Search over strain along [111] under uniaxial stress for a target volume per atom of HfFeSe (half-Heusler)

The aim is a volume per atom of 15.677 Å³ for HfFeSe (half-Heusler), within 0.010 Å³, and the strain along [111] under uniaxial stress needed for it is determined by calculation (PBEsol, VASP). The runs are limited to -1.2, 0, +1.2 and +2.4 %, and no other settings can be calculated.

A first run was made at 0 %, giving 15.742 Å³. With the value so far being too high, the search is moved towards -1.2 %, because stretching a crystal usually gives it more volume. This run gives 15.673 Å³. The value is accepted, since it falls within the tolerance of the target. The search ends after two runs.